### Searching among films that contain potassium for a target electron affinity

The search covers 11 films that contain potassium, looking for an electron affinity of 0.804 eV within 0.100 eV. I calculated the electron affinity for one candidate at a time, with r2SCAN in VASP. The structures were not relaxed with the same method. That step had been done with PBE beforehand. Earlier calculations give the band gap for every candidate, listed here:

<table>
<tr><th>candidate</th><th>crystal structure</th><th>film</th><th>band gap (eV)</th></tr>
<tr><td>KI(110)</td><td>CsCl type</td><td>9.2 Å</td><td>3.7</td></tr>
<tr><td>KBH4(110)</td><td>F-43m</td><td>7.1 Å</td><td>5.8</td></tr>
<tr><td>K2PtF6(10-10)</td><td>P-3m1</td><td>20.4 Å</td><td>2.9</td></tr>
<tr><td>CsKO(11-20)</td><td>–</td><td>8 Å, K at the surface</td><td>0.7</td></tr>
<tr><td>KNaSe(100)</td><td>Pnma</td><td>8.1 Å</td><td>2.1</td></tr>
<tr><td>KAlMo2O8(10-10)</td><td>P-3m1</td><td>9.7 Å</td><td>0.7</td></tr>
<tr><td>CsK2I3(110)</td><td>–</td><td>10 Å, K at the surface</td><td>3.6</td></tr>
<tr><td>KClO3(100)</td><td>Pnma</td><td>6.9 Å</td><td>6.2</td></tr>
<tr><td>KYS2(11-20)</td><td>R-3m</td><td>6.1 Å</td><td>2.2</td></tr>
<tr><td>K2HCl(11-20)</td><td>R-3m</td><td>4.3 Å</td><td>3.8</td></tr>
<tr><td>K3P(0001)</td><td>P6_3/mmc</td><td>10.1 Å</td><td>0.5</td></tr>
</table>

The choice is guided by earlier results for films that contain potassium: in those, a larger band gap mostly came with a smaller electron affinity.

1. For the first run I took KClO3(100), and the result is 0.675 eV.
2. The value is too low. Going to a smaller band gap leads to KBH4(110) at 5.8 eV, which gives 0.811 eV.

This crystal is the answer, since its result is within the tolerance of the target.